Which share of Sc replaced by Al gives Sc3InN4 (C2/m) the wanted band gap

This search looks for the share of Sc replaced by Al at which the band gap of Sc3InN4 (C2/m) comes to 1.16 eV, within 0.07 eV, using PBE in VASP 6.6.1. The available runs cover 0, 33.3, 66.7 and 100 % and no other settings.

The first run, at 33.3 %, gives 1.31 eV. To find the direction after a result above the target, we run at 66.7 % and obtain 2.17 eV. We turn back and run at 0 %, on the other side, which gives 0.98 eV. Both neighbouring settings, 0 % and 33.3 %, miss the tolerance, although their results lie on either side of the target of 1.16 eV. Of the two, 33.3 % is closer, with 1.31 eV. A linear estimate puts the target at about 18 %.